Among 13 crystals that contain tungsten, one is sought with a mean nearest-neighbour distance of 2.544 Å, within 0.040 Å. Since each mean nearest-neighbour distance must be calculated with PBEsol in VASP, the candidates are taken one by one. The following table gives the known mean atomic mass of every candidate.

```
candidate,mean atomic mass (u)
CrWO6 (P42_12),41.5
TaWSi4 (C2/m),79.5
WSO2 (Cmmm),62.0
CoPdW8Si2 (P422),141.0
MnW (R-3m),119.4
CuW (Pmma),123.7
Ba2CuWO6 (I4/mmm),61.8
W3MoSe12 (P4/mmm),99.7
MgWH2O5 (P-1),32.2
VW3O8 (C2/m),60.9
WMo2 (I4/mmm),125.2
AlWMo2 (Ama2),100.7
NaWO3 (cubic perovskite),51.0
```

Since earlier results for crystals that contain tungsten show that a higher mean atomic mass mostly comes with a larger mean nearest-neighbour distance, the candidates are chosen with this in mind.

Starting with VW3O8, the mean nearest-neighbour distance is found to be 1.955 Å. This is too low, so a crystal with a higher mean atomic mass is chosen next: CuW, with a mean atomic mass of 123.7 u. It gives 2.617 Å. From the last two results, a linear estimate places the target near a mean atomic mass of 116.8 u. MnW, with 119.4 u, is the nearest candidate left and gives 2.606 Å. The result exceeds the target. The next candidate therefore has a lower mean atomic mass: AlWMo2 (100.7 u), which gives 2.536 Å. This crystal is therefore the one that was sought, and the search ends here.